We look for the biaxial strain in the (100) plane at which GeSnO4 (P2/c) has a density of 6.789 g/cm³. A deviation of up to 0.010 g/cm³ is accepted. The calculations use PBEsol in VASP. Runs can be carried out at -3.6, -2.4, -1.2 and 0 % and at no other settings.

A first calculation at −2.4 % yields 6.874 g/cm³. The last value was too high. It is known that stretching a crystal usually lowers its density. We therefore try 0 %. With this setting the result is 6.704 g/cm³. A linear estimate from the last two runs puts the target near −1.2 %. The closest setting that can be used is −1.2 %. The run there gives 6.786 g/cm³. The result lies within the tolerance. The search took three runs in total.